We now ask which of 11 point defects in crystals that contain oxygen has a maximum gap near the Fermi level of 5.674 eV, within 0.100 eV, calculating the maximum gap near the Fermi level for one candidate at a time with PBE in SIESTA. Before starting, we list the change in volume per atom of each candidate, which is known from earlier calculations.

| candidate | crystal structure | defect | change in volume (%) |
|---|---|---|---|
| SiO2 | C2 | 25% Al | 10.568 |
| Zn2Sn3O8 | P6_3mc | In-doped, cell of 26 atoms | 4.449 |
| Ba2HfPbO6 | P4/mmm | Sb-doped, cell of 40 atoms | -0.345 |
| NaLiCl2O8 | Amm2 | Se-doped, cell of 24 atoms | 4.401 |
| TaNbO5 | Pm | W-doped, cell of 28 atoms | -0.529 |
| HfO2 | P4_2/nmc | 6.25% Si, +3% biaxial strain in the (001) plane | -0.157 |
| AuBiO3 | Ama2 | 16.7% N | -0.547 |
| LiZn3SbO6 | R-3c | Pt-doped, cell of 44 atoms | 1.791 |
| CdHClO | P6_3mc | N-doped, cell of 32 atoms | 0.359 |
| Pt3PO4F3 | R3 | 12.5% N | -1.034 |
| CsReO4 | I4_1/amd | Mo-doped, cell of 24 atoms | 0.599 |

Among point defects in crystals that contain oxygen, a larger change in volume per atom has mostly gone together with a larger maximum gap near the Fermi level in earlier results. We use this trend to decide which candidate to try next.

1. For the first candidate, Mo-doped CsReO4, the maximum gap near the Fermi level comes to 3.957 eV.
2. As the last result is too low, we pick In-doped Zn2Sn3O8, whose change in volume per atom of 4.449 % is larger, and find 0.785 eV.
3. The rule of thumb fails for In-doped Zn2Sn3O8, whose result lies further from the target, and this reminds us that the change in volume per atom is not the only influence. We carry on with the search. Since the value is too low, the search turns to a larger change in volume per atom, choosing SiO2 with 25% Al (10.568 %). It gives 5.681 eV.

With this result inside the tolerance, we have found the crystal we were looking for.